Finding the biaxial strain in the (100) plane at which CaBr2 (Pnnm) reaches a target mean nearest-neighbour distance

We look for the biaxial strain in the (100) plane that brings the mean nearest-neighbour distance of CaBr2 (Pnnm) to 2.891 Å (tolerance 0.002 Å), using vdW-DF-cx in SIESTA 5.4.2. Runs are possible only at -2.4, -1.2, 0, +1.2 and +2.4 %.

A run at -1.2 % opens the search with 2.881 Å. The value so far is too low. Since stretching a crystal usually moves its atoms apart, the next run uses 0 %. It gives 2.891 Å. That is within the tolerance. The search ends after two runs.